This search looks for the biaxial strain in the (001) plane that brings the band gap of CdSi2SnO7 (C2) to 5.029 eV within 0.010 eV, using GPAW 26.7.0 with PBE0@PBE. Before these calculations, the crystal structures had been relaxed with PBE. The set of settings that can be run is fixed to -1.5, -0.75, 0, +0.75 and +1.5 %.

The first run, at +1.5 %, gives 4.906 eV. With the first run at the end of the range already too low, every remaining candidate lies on one side. The workflow picks +0.75 % and obtains 4.988 eV. That moved in the right direction, though not far enough. The next run is at 0 %, further on, and gives 5.061 eV. This search finishes without a setting inside the tolerance. The target of 5.029 eV sits between the results of the neighbouring settings 0 % and +0.75 %. The better of the two is 0 %, giving 5.061 eV, and a straight line between them meets the target at roughly +0.33 %.